## Adjusting pressure to reach a target volume per atom in Hf2Ti3O10 (R-3m)

For Hf2Ti3O10 (R-3m), the pressure is varied until the volume per atom comes to 9.54 Å³ within 0.03 Å³, with each run calculated by PBE in Quantum ESPRESSO. At present, the calculations can be carried out at 0, 5, 10 and 15 GPa only.

The search begins at 5 GPa, which gives 9.81 Å³. Our value at this stage is too high, and pressure lowers the volume per atom. The next setting is therefore 15 GPa, with a result of 9.47 Å³. The results at 5 GPa and 15 GPa lie on either side of the target. A run at 10 GPa, between them, gives 9.63 Å³. The search ends without a setting that meets the tolerance. Results for the neighbouring settings 10 GPa and 15 GPa bracket 9.54 Å³, yet both miss it. Closest is 15 GPa, with 9.47 Å³, and linear interpolation places the target near 12.8 GPa.